### Tuning the minimum direct gap of Sc2AlInO6 (R3) by biaxial strain in the (0001) plane

This entry determines the biaxial strain in the (0001) plane at which the minimum direct gap of Sc2AlInO6 (R3) reaches 3.93 eV, within 0.03 eV, using LDA calculations in SIESTA 5.4.2. Relaxed structures served as input, obtained beforehand with r2SCAN. Runs exist for -2, -1, 0, +1 and +2 % only.

Starting at −2 % yields 4.14 eV. Too high a value at the very first setting, which lies at one end of the range, leaves settings on one side only. Of these, 0 % is tried next and gives 3.92 eV. The search is complete after two runs, since the result lies within the tolerance. For exactly 3.93 eV, interpolating between runs gives a setting of about −0.09 %.